Finding the pressure that gives InB2SbN2 (Cm) the wanted mean nearest-neighbour distance

I want to know at which pressure the mean nearest-neighbour distance of InB2SbN2 (Cm) comes to 1.714 Å, within 0.001 Å. To find out, I run PBEsol calculations in VASP. For this question, I am limited to 0, 3, 6 and 9 GPa.

I begin at 0 GPa, which gives 1.723 Å. My result is too high at this point. Since pressure usually brings the atoms closer together, the next setting should be 3 GPa. It gives 1.717 Å. The last step went the right way but not far enough, so I go further, to 9 GPa. It gives 1.707 Å. If I draw a straight line through the last two results, it meets the target near 4.8 GPa. I run the closest available setting, 6 GPa, and obtain 1.712 Å. Neither 3 GPa nor 6 GPa gives a result within the tolerance, although the target of 1.714 Å lies between them and no setting is available in between. The closest is 6 GPa with 1.712 Å. Interpolating linearly, I estimate that the target is reached at about 4.8 GPa.